The target is a band gap of 1.03 eV for CdGeP2 (I-42d), within 0.01 eV, and the setting to be found is the biaxial strain in the (001) plane. All runs use revTPSS in VASP 6.6.1. Before these calculations, the structures were relaxed with HSE06. Calculations can be run only at the following settings: -1, -0.5, 0, +0.5 and +1 %.

Starting at +1 %, the calculation gives 0.91 eV. The starting setting sat at the edge of what is available, and the value it produced is too low. That leaves only settings on one side. Running +0.5 % next gives 0.95 eV.

Drawing a straight line through the last two results gives about -0.50 % for the target. The closest setting that can be run is -0.5 %. It gives 1.03 eV. This is within the tolerance, so the search ends here after three runs.

A complete record of the runs, kept in the order in which they were made, is given below.

| strain (%) | band gap (eV) |
|---|---|
| 1 | 0.91 |
| 0.5 | 0.95 |
| -0.5 | 1.03 |